For MgZn4O5 (Cm), the share of Zn replaced by Cd is varied until the density comes to 5.999 g/cm³ within 0.040 g/cm³. Runs use VASP with PBEsol. Each run must use one of the following settings: 0, 25, 50, 75 and 100 %.

The first run, at 75 %, gives 5.878 g/cm³. The value is too low. With only one run the direction is unknown, so the next run probes 25 % and gives 5.437 g/cm³. The linear estimate from the last two runs is about 89 %. The next run uses the nearest available setting, 100 %, and gives 6.013 g/cm³. The tolerance is met, which completes the search after three runs.